# Controlling the density of ZrHf2TiO8 (I-42m) by biaxial strain in the (001) plane

The question is at which biaxial strain in the (001) plane the density of ZrHf2TiO8 (I-42m) reaches 7.59 g/cm³, within 0.02 g/cm³. Calculations with MACE-MPA-0 in MACE answer it. Calculations are available only at 0, +1, +2 and +3 %, so the answer must be chosen from these settings.

At 0 %, the starting point, the result is 7.69 g/cm³. Because stretching a crystal usually lowers its density, a value that is too high calls for a move to +2 %. That setting gives 7.48 g/cm³.

A straight line through the last two runs reaches the target near +1.0 %. The nearest available setting, +1 %, gives 7.59 g/cm³. The result is within the tolerance, which ends the search after three runs.